Calculations with r2SCAN in the unnamed code determine the strain along [0001] under uniaxial stress at which GaCuO2 (R-3m) has a maximum zone-centre phonon frequency without LO shift of 726 cm⁻¹, to within 2 cm⁻¹. Runs are available only at -0.8, 0, +0.8 and +1.6 %.

First run, at +0.8 %: 714 cm⁻¹. The result falls short of the target, but one point does not fix the direction. Second run at +1.6 %: 702 cm⁻¹. A straight line through the last two runs reaches the target at about 0.00 %. The nearest available setting, 0 %, gives 726 cm⁻¹. The result lies within tolerance. Total: three runs.